Problem: which of 12 crystals that contain calcium has an effective electron mass of 0.81 mₑ, within 0.03 mₑ? The effective electron mass is calculated with LDA in SIESTA, one candidate at a time. The crystal structures had been relaxed with r2SCAN beforehand. The table gives the band gap of the candidates, taken from earlier calculations.

```
candidate                  band gap (eV)
CaZn2O3 (P3m1)                     1.027
Ca2NF (P-3m1)                      1.538
CaZrO3 (P4mm)                      3.235
BaCaZrHfO6 (I-4)                   3.734
CaZrO3 (cubic perovskite)          3.139
CaHf2PbO6 (Amm2)                   3.222
CaHf2O5 (Cmcm)                     4.650
BaCaHf2O6 (I-42m)                  3.961
SrCaC2O6 (Pmc2_1)                  4.657
CaZr2PbO6 (Pmm2)                   3.207
BaCaHf2O6 (P4/mmm)                 3.461
BaCaSn2O6 (P4/mmm)                 0.845
```

The choice is guided by earlier results for crystals that contain calcium: in these, a larger band gap mostly comes with a larger effective electron mass.

For CaZn2O3, the first candidate, the calculated effective electron mass is 0.28 mₑ. To raise the result, CaZrO3 (cubic perovskite) is taken next, with a larger band gap of 3.139 eV. It gives 0.49 mₑ. The last result is too low, so the next candidate has a larger band gap: BaCaHf2O6 (I-42m), with 3.961 eV. It gives 0.81 mₑ. The tolerance is met, and the search ends with this crystal.